### Target electron affinity among films with (110) faces

Search over 13 films with (110) faces for an electron affinity of 1.14 eV within 0.10 eV. Method: HSE06@PBE in GPAW 26.7.0, one candidate per run. Each structure was first relaxed with PBEsol.

Band gap for each candidate, from earlier calculations:

```
candidate      crystal structure             film  band gap (eV)
SiO2(110)                 rutile           11.8 Å            5.9
K2HgO2(110)               I4/mmm            8.3 Å            3.8
Cs2PtH6(110)               Fm-3m           12.5 Å            4.7
InP(110)             zinc blende           16.7 Å            1.7
AlGaInP3(110)             C222_1           10.6 Å            1.4
AlAgSe2(110)               I-42d            8.4 Å            2.7
ZnSe(110)            zinc blende            6.0 Å            2.9
Li3Sb(110)                 Fm-3m            4.6 Å            1.0
Si(110)                  diamond  7.7 Å, H-capped            1.9
RbCl(110)              CsCl type            8.2 Å            5.4
CsBr(110)              CsCl type            6.0 Å            5.0
BeSnP2(110)                I-42d            5.7 Å            0.6
GeSe2(110)                 I-42d           10.2 Å            2.3
```

The choice is guided by earlier results for films with (110) faces: a larger band gap mostly means a smaller electron affinity.

First: AlGaInP3(110), giving 4.12 eV.

To come down, the search turns to a larger band gap: RbCl(110) (band gap 5.4 eV) yields 1.00 eV.

The last two results, joined by a straight line, point to a band gap near 5.2 eV. CsBr(110), at 5.0 eV, comes nearest and gives 1.08 eV.

This is the crystal sought. The search took three runs.